For Te6H2C7 (P-1), the band gap depends on biaxial strain in the (100) plane. Which value gives 0.31 eV, within 0.01 eV? PBEsol+D3(BJ) calculations in GPAW decide. All structures come from an earlier relaxation with HSE06+D3. For this search, the available settings are -1, -0.5, 0, +0.5 and +1 %. Values in between cannot be calculated.

Run one is at 0 %. It yields 0.35 eV. Too high, then. With one run, the direction is not yet clear. We try -0.5 % next and get 0.32 eV. The result matches 0.31 eV within the tolerance. We stop here.